A crystal with the wanted band gap among crystals that contain chromium

We search 11 crystals that contain chromium for one with a band gap of 3.113 eV, give or take 0.200 eV, running HSE06 in VASP for one candidate at a time. We take structures that were relaxed beforehand with PBE, not with the method of these calculations.

The table below gives the mean atomic mass, known in advance, for each candidate.

```
candidate   structure  mean atomic mass (u)
LaCr2BO6          R32                  35.0
CrRuO3            R3c                  40.2
K3Cr2CuO8       P-3m1                  29.5
K3LiCr2O8       P-3m1                  25.4
Cs2CrAgCl6      P-3m1                  63.8
MnCrTe2        P4/mmm                  90.5
MgCr4S8           R3m                  37.6
Rb2KCrF6        Fm-3m                  37.6
NaCrP2S7           C2                  32.9
VCrO4            Imma                  27.8
MgCr4Te8         R-3m                  96.4
```

Within crystals that contain chromium, earlier results show that a higher mean atomic mass mostly means a smaller band gap. The search relies on this rule for these crystals only. We begin the search at MgCr4S8, which yields 0.000 eV. Too low. We pick K3LiCr2O8 with a lower mean atomic mass of 25.4 u and obtain 4.238 eV. From the last two results, a straight line places the target at a mean atomic mass of about 28.6 u. VCrO4, with 27.8 u, lies closest and yields 2.981 eV. This crystal is the one the search looks for, so it stops here.